**Finding the right biaxial strain in the (010) plane for a chosen volume per atom in ZrTiSn2 (Pmn2_1)**

The question here is which biaxial strain in the (010) plane brings the volume per atom of ZrTiSn2 (Pmn2_1) to 21.482 Å³, within 0.020 Å³. We answer it with r2SCAN calculations in the unnamed code. The choice is limited to the settings that can actually be calculated, namely -2.25, -1.5, -0.75 and 0 %.

The search opens at 0 %, with a result of 21.608 Å³. Physics gives a clear hint here, since stretching a crystal usually gives it more volume. As the value so far is too high, the next step is −1.5 %, which yields 21.390 Å³. The linear estimate from the last two runs is about −0.87 %. The nearest setting to that is −0.75 %, and the run there gives 21.496 Å³. With this result inside the tolerance, the search is complete after three runs.

The following table gathers the runs from start to finish, in the order they were made.

```json
[
  {"strain (%)": 0, "volume per atom (Å³)": 21.608},
  {"strain (%)": -1.5, "volume per atom (Å³)": 21.390},
  {"strain (%)": -0.75, "volume per atom (Å³)": 21.496}
]
```